### Finding the strain along [110] under uniaxial stress at which Cu2Au (I4/mmm) reaches a target volume per atom

Target: a volume per atom of 13.56 Å³ ± 0.01 Å³ for Cu2Au (I4/mmm). Runs with PET-MAD-S 1.6 in UPET vary the strain along [110] under uniaxial stress until the target is met. Runs are possible only at -1, -0.5, 0, +0.5 and +1 %.

The first run, at 0 %, gives 13.50 Å³.

Because stretching a crystal usually gives it more volume, a value that is too low calls for a step toward +1 %. That run yields 13.56 Å³.

With this result inside the tolerance, the search ends. It takes two runs in all.